The Young's modulus of crystals that contain magnesium and a search for a set value

The task is to find which of 14 crystals that contain magnesium has a Young's modulus of 260.6 GPa, to within 9.0 GPa. We work through the candidates one by one. The calculations use LDA in VASP. Below is the formation energy of each candidate. These numbers are from earlier calculations.

| candidate | structure | formation energy (eV/atom) |
|---|---|---|
| Na2MgZn | P6_3/mmc | 0.0954 |
| MgHgSe2 | P-4m2 | -0.7033 |
| Mg2Pb | antifluorite | -0.0877 |
| MgZnSi2O6 | R3 | -2.8849 |
| Mg2ZnO3 | P-3m1 | -2.6303 |
| MgZnSe2 | R3m | -0.9309 |
| MgZrInIr | F-43m | -0.5475 |
| MgZnO2 | P3m1 | -2.3562 |
| Mg4CdO5 | Immm | -2.7008 |
| MgZn3Se4 | Pm-3m | -0.6120 |
| Mg2GaAgTe4 | I-42m | -0.5089 |
| Mg2HgSeS2 | Cm | -1.0124 |
| Mg6SiTe2C | Fm-3m | -0.2771 |
| MgZn2O3 | P3m1 | -2.1362 |

For crystals that contain magnesium, earlier results show that the formation energy and the Young's modulus mostly move in opposite ways. So a higher formation energy points to a lower Young's modulus. I chose candidates with this in mind. First we calculate Na2MgZn. It gives 20.5 GPa. Since the result is too low, we look for a lower formation energy. Mg4CdO5 has -2.7008 eV/atom. Its result is 260.7 GPa. This is within the tolerance of the target. So this is the crystal we were looking for.